The target is a strain normal to the plane of -0.639 % for NbVCN (P4/mmm), with a tolerance of 0.100 %, and the setting to be varied is the biaxial strain in the (001) plane. The calculations are done with PET-OMAD-S in UPET. The calculations are possible at the settings -2.4, -1.2, +1.2 and +2.4 % and at no others.

Starting at -2.4 %, the calculation returns 1.114 %. So far the value is too high. Since a crystal that is stretched in a plane usually gets thinner across it, the next setting should lie on the side that corrects this, and +1.2 % was chosen. It gave -0.427 %.

The direction of the last step was right, but its size was not sufficient. At +2.4 %, further along, the calculation gives -0.921 %. No available setting meets the target. The neighbouring settings +1.2 % and +2.4 % give results on either side of -0.639 %, but both lie outside the tolerance. Of the two, +1.2 % comes closer, with -0.427 %, and a linear interpolation between them places the target at about +1.7 %.

Each of the runs mentioned above is listed in the table that follows, in the order of calculation.

```
strain (%)	normal strain (%)
-2.4	1.114
1.2	-0.427
2.4	-0.921
```